Which of 12 crystals that contain tungsten has a density of 10.1 g/cm³, within 0.4 g/cm³? The density is calculated with PBE in the unnamed plane-wave code, one candidate at a time. The mean atomic mass is already known for every candidate:

| candidate | mean atomic mass (u) |
|---|---|
| KW3 (P6_3/mmc) | 148 |
| TaW (rock salt) | 182 |
| NaW (Pmma) | 103 |
| W2S (P6_3/mmc) | 133 |
| W2Br2F (P6/mmm) | 109 |
| Cu3W2 (P6/mmm) | 112 |
| TaWC2 (Cmmm) | 97 |
| AgW2 (R-3m) | 159 |
| WGe3 (P4/mmm) | 100 |
| Al6W (Cmcm) | 49 |
| W3Se2 (P-3m1) | 142 |
| W3Si (Im-3m) | 145 |

In earlier results for crystals that contain tungsten, those with a higher mean atomic mass mostly have a higher density. The choice of candidate follows this trend.

The first candidate is Al6W, with a density of 4.8 g/cm³. Too low, so the search moves to a higher mean atomic mass and takes WGe3 (100 u), which yields 10.0 g/cm³. With this result, the crystal sought is found after two runs.